## Target density for Ti (P6/mmm): search over pressure

For Ti (P6/mmm), the pressure giving a density of 4.568 g/cm³ within 0.020 g/cm³ is located by calculations with MEAM in LAMMPS 22 Jul 2025. Calculations are available only at the following settings: 0, 2, 4 and 8 GPa.

A first calculation at 0 GPa gives 4.479 g/cm³. It is known that pressure raises the density. As the value was too low, the search moved to 4 GPa, and the result was 4.640 g/cm³.

The linear estimate from the last two runs is about 2.2 GPa. The run is made at 2 GPa, the nearest available setting, and gives 4.561 g/cm³. The run at 2 GPa gives 4.561 g/cm³, which meets the target of 4.568 g/cm³. The search took three runs.